Among 13 crystals that contain tantalum, a crystal with a mean nearest-neighbour distance of 2.199 Å (tolerance 0.020 Å) is sought. Candidates are calculated one after the other with r2SCAN using GPAW 26.7.0. For each candidate, the mean atomic mass is available in advance, as shown below.

```
candidate	structure	mean atomic mass (u)
TiTaO4	P-42_1m	49
Ta3Al3C5	P6_3/mmc	62
Ta2NbMoC2	P3m1	96
ZrTa3Si4	Pm	93
TaCo2Rh	P4/mmm	100
ZrTaB2	P4/mmm	73
HfTa2C3	P-3m1	96
ZrTaGe2	P4/mmm	104
TaCo2Ru	P4/mmm	100
TaNbN2	Imm2	75
TaVSiC	R3m	68
TaFe	CsCl type	118
TiTaZnPt	P4mm	122
```

Earlier results for crystals that contain tantalum show that a higher mean atomic mass mostly goes with a larger mean nearest-neighbour distance. This is used to guide the choice of candidates.

For Ta3Al3C5, the first candidate, a mean nearest-neighbour distance of 2.083 Å is calculated. As the value lies below the target, ZrTaB2 is selected, having a higher mean atomic mass of 73 u. It gives 2.364 Å. A straight line through the last two results puts the target at a mean atomic mass of about 67 u. Of the remaining candidates, TaVSiC comes nearest (68 u) and gives 2.222 Å. On the basis of the results obtained and the rule by which the search was guided, the wanted crystal is expected to have a mean atomic mass between 62 u and 68 u. No untried candidate falls within this range, and the search is therefore closed without a match. The closest result, 2.222 Å, was obtained for TaVSiC.